### Crystals that contain aluminium: locating a crystal with a prescribed band gap

From 11 crystals that contain aluminium, a crystal with a band gap of 1.259 eV, within 0.100 eV, was sought. Each candidate was calculated individually with WC in GPAW. All crystal structures had been relaxed with r2SCAN before these calculations. Known values of the mean atomic mass for all candidates were as follows.

| candidate | structure | mean atomic mass (u) |
|---|---|---|
| LaYAl2O6 | P-3m1 | 37.78 |
| MgAl3InCdS8 | R3m | 42.07 |
| Zn3Al2N4 | C2/c | 34.01 |
| SrAlGaGe2O8 | P3 | 35.20 |
| YAl3InN5 | Imm2 | 35.47 |
| AlCu3 | Pmmm | 54.41 |
| AlGa2In3N6 | Amm2 | 49.58 |
| Al2CdS2O2 | Imma | 37.50 |
| Al4CoCu | P4/mmm | 38.40 |
| AlInCdTe2S2 | C2 | 81.93 |
| AlAgTe2 | I-42d | 97.51 |

Among crystals that contain aluminium, earlier results showed that the band gap was mostly smaller where the mean atomic mass was higher, and candidates were chosen accordingly.

The search began with AlCu3, which gave 0.000 eV. The result was too low, so a crystal with a lower mean atomic mass was chosen next: Zn3Al2N4, with a mean atomic mass of 34.01 u. It gave 1.291 eV. This value agreed with the target of 1.259 eV within the tolerance, and the crystal was taken as the one sought.